For Ba3ZrSn2O9 (P4/mmm), the pressure was varied to bring the minimum direct gap to 1.91 eV, within 0.02 eV. Each run was a PBEsol calculation in GPAW. We were able to run the calculations at 0, 2, 4, 6 and 8 GPa and at no other settings.

I started at 4 GPa, which gave 2.04 eV. The value was above the target. Since one run could not show the direction, a second run was made at 8 GPa, which gave 2.26 eV. A linear estimate from the last two runs put the target at about 1.6 GPa. The closest setting available was 2 GPa, and the run there gave 1.92 eV. This met the target of 1.91 eV within the tolerance, so the search was complete.

The table below gives every run that was made, in the order in which it was done.

```
pressure (GPa),minimum direct gap (eV)
4,2.04
8,2.26
2,1.92
```